The search determines the biaxial strain in the (100) plane at which the mean nearest-neighbour distance of Zr2NiPtSi4 (Pm) reaches 2.478 Å to within 0.001 Å, using PBEsol calculations in VASP. The runs are restricted to -1.5, 0, +1.5 and +3 %.

The search starts at 0 %, with 2.485 Å.

With the current value too high, the search moves to −1.5 %, because stretching a crystal usually moves its atoms apart. This setting gives 2.478 Å.

As this lies within the tolerance, no further runs are needed. The search took two runs.